# CaS (rock salt): lattice parameter a controlled by pressure

The target is a lattice parameter a of 5.5198 Å for CaS (rock salt), to within 0.0080 Å. The setting varied is pressure, and each run uses PBE+D3 in GPAW 26.7.0. Runs exist for 0, 1.5, 3 and 6 GPa only.

The first run, at 0 GPa, gives 5.6752 Å. Given that pressure usually shortens the lattice parameters, and that the present result is too high, the search continues with 1.5 GPa. The value there is 5.6292 Å. Drawing a straight line through the two latest results puts the target near 5.1 GPa. At 6 GPa, the nearest setting, the result is 5.5154 Å. That result meets the target of 5.5198 Å within the tolerance, so no further runs are needed.

The runs described above are listed below in the order in which they were made.

<table>
<tr><th>pressure (GPa)</th><th>a (Å)</th></tr>
<tr><td>0</td><td>5.6752</td></tr>
<tr><td>1.5</td><td>5.6292</td></tr>
<tr><td>6</td><td>5.5154</td></tr>
</table>